Using rev-vdW-DF2 in Quantum ESPRESSO 7.5, we look for the biaxial strain in the (0001) plane that brings the density of C (P6_3/mmc) to 2.28 g/cm³, within 0.01 g/cm³. What we have to work with is a fixed set of settings, namely -1, -0.5, 0, +0.5 and +1 %.

Our opening run at -1 % yields 2.34 g/cm³.

What we have so far is too high. Physics helps here: stretching a crystal usually lowers its density. Following that, the next setting is 0 %, and it gives 2.28 g/cm³.

That result is within the tolerance, and the search ends.